Target: an ionisation energy of 6.90 eV, within 0.10 eV. Candidates: 12 films with (100) faces. Method: HSE06@PBE in GPAW, one crystal per run. Before these calculations, all structures had been relaxed with PBEsol.

The table below lists the band gap of each candidate, taken from earlier calculations.

| candidate | crystal structure | film | band gap (eV) |
|---|---|---|---|
| Ga2AsP(100) | P-4m2 | 17.7 Å | 1.55 |
| Ga2InP3(100) | Imm2 | 7.9 Å | 1.97 |
| HfGeO4(100) | Cmmm | 13.1 Å | 2.93 |
| CdHgS2(100) | Pmn2_1 | 4.2 Å | 2.78 |
| MgTa2O6(100) | P4_2/mnm | 4.7 Å | 5.33 |
| ZnCdHgTe3(100) | Imm2 | 4.5 Å | 2.33 |
| Ag2Se(100) | Cmcm | 6.9 Å | 1.92 |
| YAgTe2(100) | P-42_1m | 13.8 Å | 1.61 |
| K2MgCl4(100) | I4/mmm | 4.9 Å | 6.04 |
| GaInTe5(100) | I-4 | 11.9 Å | 1.67 |
| Ca2SnO4(100) | Pbam | 8.6 Å | 3.23 |
| In2O3(100) | Pbcn | 16.0 Å | 2.18 |

Among films with (100) faces, a larger band gap has mostly gone with a higher ionisation energy in earlier results, and this guides which candidate to try next.

The first candidate is Ga2InP3(100), and its ionisation energy comes out at 5.74 eV.

Too low. We move to a crystal with a larger band gap, namely Ca2SnO4(100) (3.23 eV), which gives 6.92 eV.

This is close enough to the target, and the search among the candidates ends here after two runs.